Which of 13 crystals that contain germanium has a minimum direct gap of 1.37 eV, within 0.10 eV? The minimum direct gap is calculated for one candidate at a time with r2SCAN+rVV10 in VASP 6.6.1. Before these calculations, the structures had been relaxed with a different method, PBEsol.

For all candidates, the mean atomic mass is available before the search begins. The values are as follows.

```
candidate          mean atomic mass (u)
Ge3N4 (P6_3/m)                    39.13
BaAlGeH (P3m1)                    59.49
RuGe (P2_13)                      86.85
Si3Ge2SnN8 (Pm)                   32.88
Si3GeO8 (P-4)                     23.74
SiGe7 (P3m1)                      67.06
GeTeO4 (Cmmm)                     44.04
In2SiGeO7 (Cm)                    40.21
PbGeO3 (C2/m)                     65.57
BaHfGe2O7 (Imma)                  52.10
Cd2SiGeN4 (P2_1)                  47.70
Al2Ga2GeO8 (C2/m)                 30.31
GeSnTeSe (R3m)                    99.48
```

The choice of candidates is guided by earlier results for crystals that contain germanium: there, a higher mean atomic mass mostly comes with a smaller minimum direct gap.

For the first candidate, GeSnTeSe, the calculation gives 0.27 eV. To bring the value up, the next candidate should have a lower mean atomic mass. The choice is RuGe, at 86.85 u, which gives 0.32 eV. Since the value is too low, a candidate with a lower mean atomic mass is chosen next. This is SiGe7, whose mean atomic mass is 67.06 u, and its result is 0.34 eV. The result is below the target. The search therefore moves to a crystal with a lower mean atomic mass, BaHfGe2O7 (52.10 u), which gives 2.79 eV. The last two results, joined by a straight line, meet the target at a mean atomic mass of about 60.77 u. Of the remaining crystals, BaAlGeH (59.49 u) is closest. It gives 1.43 eV. That meets the target of 1.37 eV within the tolerance, and the search stops after five runs.